Using WC in PySCF, we search for the thickness of a film with (110) faces that gives InAgSe2 (I-42d) an electron affinity of 4.09 eV, within 0.03 eV. Before these calculations, the structures were relaxed with a different method, r2SCAN. Calculations were possible only at 4.3, 6.4, 8.6 and 10.7 Å.

The search begins at 8.6 Å, with a result of 4.61 eV. The value is above the target. With only one run we cannot tell which direction helps, so we try 4.3 Å as well, which gives 4.08 eV. That is close enough to the target of 4.09 eV, and the search stops after two runs.